The aim is to find the biaxial strain in the (010) plane that gives WMo6 (Fmmm) a volume per atom of 15.064 Å³, to within 0.030 Å³. We run calculations with PBEsol in VASP to find it. Only the following settings are possible for the runs: -3, -2, -1 and 0 %.

At 0 %, the first run gives 15.401 Å³. The result was too high, so the setting had to change. From physics, stretching a crystal usually gives it more volume. This points to -2 %, which gave 15.055 Å³. So the target of 15.064 Å³ is met within the tolerance. It took two runs. If we interpolate between the runs, the value would be exactly 15.064 Å³ at about -1.95 %.